Screening of crystals of two elements for a target density of states near the Fermi level

Which of 14 crystals of two elements has a density of states near the Fermi level of 0.71 states/eV per atom within 0.03 states/eV per atom? To answer this, candidates were calculated one after another using HISS+SOC as implemented in the unnamed plane-wave code. Prior to these calculations, the geometries were optimised with r2SCAN. Known values of mean atomic mass for the candidates are collected in the table below.

```
candidate  structure  mean atomic mass (u)
Pt3Rh           Cmmm                   172
NiRu5          P-6m2                    94
Ta2P3          P-6m2                    91
Ti3C2           R-3m                    34
In6Ni         P4/mmm                   107
NiCu3       P6_3/mmc                    62
Ni4Mo           I4/m                    66
Sc2Sb         P4/nmm                    71
In6Pd         P4/mmm                   114
NbN        NiAs type                    53
RhIr            R-3m                   148
PtIr            R-3m                   194
Zr3C2           R-3m                    60
Hf3C2           R-3m                   112
```

Earlier results for crystals of two elements show that those with a higher mean atomic mass mostly have a higher density of states near the Fermi level, and this trend was used to guide the choice of candidates. The calculation for PtIr, the first candidate, gives 0.93 states/eV per atom. The value lies above the target. The next candidate, RhIr, has a lower mean atomic mass of 148 u and yields 0.70 states/eV per atom. This crystal is therefore the one sought, and the search ends here.